We search 10 crystals that contain phosphorus for one whose maximum zone-centre phonon frequency without LO shift equals 425 cm⁻¹ within 20 cm⁻¹. Each candidate in turn gets a calculation with PBEsol in Quantum ESPRESSO 7.5. Earlier calculations provide the following values of the bulk modulus for the candidates.

| candidate | bulk modulus (GPa) |
|---|---|
| Zn2InPN4 (I-4) | 176.94 |
| ScP (rock salt) | 105.02 |
| AlBP2 (P3m1) | 108.40 |
| InBPN (Pmc2_1) | 131.91 |
| Ca2PI (R-3m) | 36.85 |
| Ga3P2N (P3m1) | 98.85 |
| AlInAsP (Pmm2) | 70.01 |
| InBSbP (R3m) | 76.98 |
| Al4AsP3 (Amm2) | 83.03 |
| Al4As3P (Amm2) | 75.33 |

The choice follows a trend from earlier results for crystals that contain phosphorus: those with a higher bulk modulus mostly have a higher maximum zone-centre phonon frequency without LO shift. We begin with AlInAsP and obtain 400 cm⁻¹. A higher bulk modulus should raise the value, so we try Al4As3P (75.33 GPa) and find 400 cm⁻¹. Too low, so we pick a crystal with a higher bulk modulus, namely Al4AsP3 at 83.03 GPa. It yields 427 cm⁻¹. With this result, the search has found the crystal it needs.